The question is which of 15 crystals that contain silver has a volume per atom of 13.18 Å³, within 0.20 Å³. We calculate the volume per atom one candidate at a time with PBE+U in VASP. The table gives the mean atomic mass of each candidate, which is known in advance.

```json
[
  {"candidate": "FeAg2As2O7 (Imma)", "mean atomic mass (u)": 44.5},
  {"candidate": "MnAg2C2O6 (P2_1/c)", "mean atomic mass (u)": 35.5},
  {"candidate": "V3CoAg3O8 (P-1)", "mean atomic mass (u)": 44.2},
  {"candidate": "CrAgPbF6 (P-31c)", "mean atomic mass (u)": 53.5},
  {"candidate": "CrNiAgO4 (P2_1/m)", "mean atomic mass (u)": 40.4},
  {"candidate": "CoAg2F4 (Pbam)", "mean atomic mass (u)": 50.1},
  {"candidate": "Gd2Al5Ga2Ag (P4mm)", "mean atomic mass (u)": 69.7},
  {"candidate": "NbCr3Ag2O8 (R-3m)", "mean atomic mass (u)": 42.3},
  {"candidate": "GdZn9Ag2 (P6_3/mmc)", "mean atomic mass (u)": 80.1},
  {"candidate": "V3AgO8 (P2_1/m)", "mean atomic mass (u)": 32.4},
  {"candidate": "Na3CoAg2O4 (Pmn2_1)", "mean atomic mass (u)": 40.8},
  {"candidate": "GaNiAg2F7 (Imma)", "mean atomic mass (u)": 43.4},
  {"candidate": "Mn2AgF6 (P321)", "mean atomic mass (u)": 36.9},
  {"candidate": "MnFeAg2F7 (Imma)", "mean atomic mass (u)": 41.8},
  {"candidate": "CsVAgF6 (Imma)", "mean atomic mass (u)": 45.1}
]
```

The choice is guided by earlier results for crystals that contain silver, where a higher mean atomic mass usually came with a larger volume per atom. We start with Gd2Al5Ga2Ag. Its volume per atom is 20.30 Å³. Too high. Next is MnAg2C2O6, whose mean atomic mass is lower at 35.5 u, and it gives 16.69 Å³. That is too high, so we move to a crystal with a lower mean atomic mass: V3AgO8, at 32.4 u. It gives 13.25 Å³. This crystal fits the requirement, which wraps up the search after three runs.